The task is to find the pressure at which ScTa2AlO8 (P2) has a density of 7.461 g/cm³. A deviation of 0.020 g/cm³ is allowed. Each run is a calculation with PBEsol, done in VASP 6.6.1. The allowed settings are 0, 4, 8 and 12 GPa. We cannot run a calculation at any other setting.

Start with 0 GPa. The calculation returns 7.179 g/cm³.

The value so far is too low. We know that pressure raises the density. So the next setting is 4 GPa, on the side this points to. It gives 7.317 g/cm³.

A straight line through the last two runs reaches the target at about 8.2 GPa. The nearest setting available is 8 GPa. It gives 7.451 g/cm³.

This value is close enough to the target of 7.461 g/cm³. The search stops here.